**Finding the biaxial strain in the (010) plane that gives TaWN2 (Pmm2) a target maximum zone-centre phonon frequency without LO shift**

For TaWN2 (Pmm2), we search for the biaxial strain in the (010) plane that gives a maximum zone-centre phonon frequency without LO shift of 540.0 cm⁻¹ within 2.0 cm⁻¹, using PBE in VASP. For this question, the data set offers runs at 0, +1, +2 and +3 % and nowhere else.

The search begins at +2 %, which gives 555.7 cm⁻¹.

Since the value is too high and one run gives no direction, the next run goes to +3 %. It returns 540.5 cm⁻¹. This meets the target. The answer is +3 %, which gives 540.5 cm⁻¹.